# Biaxial strain in the (001) plane as a control parameter for the density of NiPdSi2 (P2_1/m)

For NiPdSi2 (P2_1/m), the biaxial strain in the (001) plane is sought at which the density comes to 6.989 g/cm³, with a tolerance of 0.007 g/cm³. Each run is a PBEsol calculation in VASP. Calculations are available only at -0.75, 0, +0.75 and +1.5 %.

Beginning at 0 %, the calculation returns 6.942 g/cm³. So far the value is too low. It is known that stretching a crystal usually lowers its density. The next run accordingly used -0.75 % and obtained 6.991 g/cm³. With this result inside the tolerance, the search is complete.